We look among 11 crystals that contain fluorine for one with a mean nearest-neighbour distance of 2.232 Å, within 0.020 Å. The mean nearest-neighbour distance is calculated with WC in GPAW 26.7.0, one candidate after another.

The table below gives the mean atomic mass of each candidate, which is known beforehand.

| candidate | mean atomic mass (u) |
|---|---|
| ZrNiF6 (Fm-3m) | 33 |
| FeF2 (rutile) | 31 |
| GeF3 (Fm-3m) | 32 |
| MgCd2F6 (P-3m1) | 40 |
| Rb2CdHgF6 (Fm-3m) | 60 |
| Rb2SiF6 (Fm-3m) | 35 |
| RbHgF3 (cubic perovskite) | 69 |
| MgF2 (rutile) | 21 |
| BaSiF6 (R-3m) | 35 |
| LiF (wurtzite) | 13 |
| CuSnPF (P4/mmm) | 58 |

For crystals that contain fluorine, earlier results indicate that the mean nearest-neighbour distance is mostly larger where the mean atomic mass is higher. The choice of candidates follows this trend.

The first candidate is LiF. Its mean nearest-neighbour distance is 1.894 Å. We are below the target, so a crystal with a higher mean atomic mass comes next. For MgCd2F6, with 40 u, the value is 2.203 Å. This is too low, so the next candidate should have a higher mean atomic mass. We take CuSnPF, with a mean atomic mass of 58 u, and obtain 2.235 Å. With this value inside the tolerance, the search is complete after three runs, and this crystal is the one sought.